We looked for the share of Sn replaced by Ge at which the volume per atom of SiSn (wurtzite) comes to 25.2 Å³, give or take 0.3 Å³. All runs were done with PBE in CP2K. Runs exist for 0, 16.7, 50, 83.3 and 100 % and for no other settings.

The search begins at 16.7 %, with a result of 27.1 Å³. Too high so far. To see which way the value moves, we add a run at 83.3 %, which gives 23.0 Å³. From the last two runs, a linear estimate gives roughly 48 %. The next run is at 50 %, the nearest available, and gives 25.0 Å³. That counts as a match for the target, and the search ends here after three runs.